### Matching a desired volume per atom within a set of crystals of space group C2/m that contain oxygen

We wish to identify which of 16 crystals of space group C2/m that contain oxygen comes within 0.2 Å³ of a volume per atom of 11.5 Å³. Each candidate is calculated separately in the unnamed plane-wave code with HSE06.

The table below gives the mean atomic mass of each candidate, which is known in advance.

\begin{tabular}{lr}
\hline
candidate & mean atomic mass (u) \\
\hline
MgAs2O6 & 30.0 \\
MgNb2O6 & 34.0 \\
Ba2Sn3O8 & 58.4 \\
ScIn2Cu3O6 & 46.8 \\
In2O3 & 55.5 \\
Ba2LaNbO6 & 60.2 \\
Sc2Sn2O7 & 39.9 \\
MgV2O6 & 24.7 \\
MgP2O6 & 20.2 \\
Al2GaInCu4O8 & 38.8 \\
Ba2LaTaO6 & 69.1 \\
Ba3MoO6 & 60.4 \\
SrW2O6 & 61.3 \\
Ca3Nb2O8 & 33.4 \\
MgTa2O6 & 53.6 \\
Lu2Si2O7 & 47.1 \\
\hline
\end{tabular}

It helps to know a trend seen in earlier results for crystals of space group C2/m that contain oxygen: a higher mean atomic mass usually comes with a larger volume per atom. We rely on this trend when picking candidates.

1. A first calculation is made for MgTa2O6. The result is 12.4 Å³.
2. This is too high, so we next choose a crystal with a lower mean atomic mass: ScIn2Cu3O6, whose mean atomic mass is 46.8 u. It gives 13.4 Å³.
3. The result for ScIn2Cu3O6 has moved away from the target, contrary to the rule of thumb. This shows that the mean atomic mass is not the only factor that matters. Since the value is too high, the next candidate should have a lower mean atomic mass. We take MgAs2O6 (30.0 u) and find 12.6 Å³.
4. Because this is too high, the next run is for MgP2O6, a crystal with a lower mean atomic mass (20.2 u). It yields 11.4 Å³.

This is the crystal we were looking for, and the search ends here after four runs.